Using GPAW 26.7.0 and RPBE, we sought the strain along [110] under uniaxial stress at which the band gap of SiO2 (P4_12_12) comes to 5.772 eV, with a tolerance of 0.005 eV. These calculations use structures relaxed with PBEsol. No setting other than -1, 0, +1 and +2 % can be run.

The first run, at 0 %, gives 5.803 eV. This exceeds the target, but a single run cannot show the direction. At +1 %, the second run yields 5.772 eV. The target, 5.772 eV, is met within tolerance, and the search ends.